**Screening crystals of four elements for a given volume per atom**

Which of the 9 crystals of four elements has a volume per atom within 0.60 Å³ of 14.69 Å³? I calculated the candidates in turn with PBE+U, using VASP.

For guidance, the table gives the known mean atomic mass of every candidate.

| candidate | structure | mean atomic mass (u) |
|---|---|---|
| Rb3MnAgO4 | C2/c | 54 |
| BaY2Ni2O7 | I4/mmm | 45 |
| RbMn3As5O19 | Cm | 33 |
| CsRb2CrF7 | P4/mbm | 44 |
| Rb2CoGe2O6 | C222_1 | 43 |
| CoCu5SbO6 | Cc | 46 |
| Ba3GdInS6 | R-3c | 80 |
| BaEu2Zr2S7 | I4/mmm | 71 |
| Li2LaV2O7 | I4/mmm | 31 |

Earlier results for crystals of four elements show that those with a higher mean atomic mass mostly also have a larger volume per atom, and this is used to guide the choice of candidates.

1. The first candidate is CsRb2CrF7, with a calculated volume per atom of 19.31 Å³.
2. The value is too high. Moving to a lower mean atomic mass, the next candidate was Li2LaV2O7, with 31 u, and it gave 10.88 Å³.
3. A linear estimate from the last two points places the target near a mean atomic mass of 37 u. The closest remaining candidate is RbMn3As5O19, at 33 u, which yielded 14.98 Å³.

This crystal is therefore the one that was sought.